Calculations with PBEsol in SIESTA 5.4.2 were used to find at which strain along [110] under uniaxial stress the transverse strain of ZrSnO3 (P4mm) came to 0.29 %, within 0.03 %. Only the settings -1, -0.5, +0.5 and +1 % were open to calculation.

Starting at +0.5 %, the calculation returned -0.17 %. The result up to this point was too low. Because a crystal that is stretched in one direction usually shrinks across it, the setting was changed to -1 %. This gave 0.29 %. This met the tolerance, and the search stopped after two runs.